## Which of the crystals of space group P4/mmm has the wanted Debye temperature

Find which of 10 crystals of space group P4/mmm has a Debye temperature within 7 K of 444 K. Each candidate is calculated in turn, using SevenNet-l3i5 in SevenNet 0.13.0.

The table gives the known mean atomic mass of each candidate.

```
candidate	mean atomic mass (u)
TiAlCo2	48.18
TiAlBi2O6	58.88
Ba2TaCoO6	61.05
Sr2CaSn3O9	47.70
RbLaSn2S6	65.42
YCd4BiO4	81.15
NaSr2AuO4	57.40
Mg4SiGe	32.99
Ca2ZnCdSe4	71.73
Sr2TaRuO6	55.33
```

Earlier results for crystals of space group P4/mmm show that those with a higher mean atomic mass mostly have a lower Debye temperature. This guides the choice. The calculation for Sr2CaSn3O9, taken first, gives 527 K. Too high. We therefore take TiAlBi2O6, whose mean atomic mass is higher (58.88 u), and obtain 399 K. From the last two results, a straight line places the target at about 54.95 u in mean atomic mass. We take Sr2TaRuO6 (55.33 u) and obtain 446 K. We have found the crystal matching 444 K, after three runs.